## A hunt through crystals that contain niobium for a given density

We have 12 crystals that contain niobium and want one with a density of 8.074 g/cm³, give or take 0.100 g/cm³. Each candidate gets its own PBEsol calculation in VASP. We already know the mean atomic mass for all candidates. Here are the values.

| candidate | structure | mean atomic mass (u) |
|---|---|---|
| KLiNb2O6 | R3 | 32.8 |
| NbVTe4 | Cmmm | 109.0 |
| NbC | P3m1 | 52.5 |
| ZrNb4AlN6 | P3m1 | 47.8 |
| NbCr2MoN4 | Pmm2 | 43.6 |
| Nb2W2Si7Ge | Pm | 68.6 |
| NbSi2 | fluorite | 49.7 |
| TaNb2PdSi4 | Pm | 73.2 |
| Nb2O5 | Cmcm | 38.0 |
| NbCrC2 | P-6m2 | 42.2 |
| HfNb3N4 | R-3m | 64.2 |
| NbRuO4 | Cmmm | 43.0 |

The search draws on a trend in earlier results for crystals that contain niobium. Those with a higher mean atomic mass mostly show a higher density. We begin with NbCrC2, which gives 7.219 g/cm³. That is too low, so we pick a crystal with a higher mean atomic mass: NbC, with 52.5 u. It gives 6.374 g/cm³. The value for NbC moves the wrong way. Other factors besides the mean atomic mass are at work, so we keep searching. To raise the value, we try Nb2W2Si7Ge, with a mean atomic mass of 68.6 u, which is higher. It returns 8.089 g/cm³. That matches the target of 8.074 g/cm³, and the search ends after three runs.